The question is which of 13 crystals of space group C2/m reaches a minimum direct gap of 8.678 eV, with a tolerance of 0.300 eV. GLLB-SC calculations in GPAW test one candidate at a time. The calculations start from structures already relaxed with PBE.

Each candidate comes with a known mean atomic mass:

\begin{tabular}{lr}
\hline
candidate & mean atomic mass (u) \\
\hline
Si2Sn & 58.3 \\
Si2Ge & 42.9 \\
GaInS3 & 56.1 \\
Al2S3 & 30.0 \\
SiGe3O8 & 31.2 \\
Y2Si2O7 & 31.5 \\
Sc2InN3 & 41.1 \\
ScGaN2 & 35.7 \\
TiSi3O8 & 21.7 \\
Na3HF2 & 18.0 \\
HfSi3O8 & 32.6 \\
GePbBr4 & 99.9 \\
GeSn3O8 & 46.4 \\
\hline
\end{tabular}

Among crystals of space group C2/m, a higher mean atomic mass mostly goes with a smaller minimum direct gap, according to earlier results. The choice of candidate follows this. The first calculation, for ScGaN2, gives 2.807 eV. Too low, so the search moves to a lower mean atomic mass. Na3HF2, at 18.0 u, gives 8.534 eV. This crystal meets the target within the tolerance, which ends the search.